# Setting biaxial strain in its plane to reach a chosen band gap in PbCl2 (single layer)

For PbCl2 (single layer), the question is which biaxial strain in its plane yields a band gap of 2.806 eV, within 0.005 eV. The answer is sought through PBEsol calculations performed with GPAW. The runs were restricted to 0, +1.5, +3 and +4.5 %, and no other settings can be evaluated.

The search begins at 0 %, which gives 2.918 eV.

An extreme setting was used for the first run, and the resulting value exceeded the target. The remaining settings all lie on one side of it. Of these, +3 % came next and gave 2.827 eV.

The last step went in the right direction but not far enough, so +4.5 % is tried next. It gives 2.809 eV.

With this result inside the tolerance, the search stops.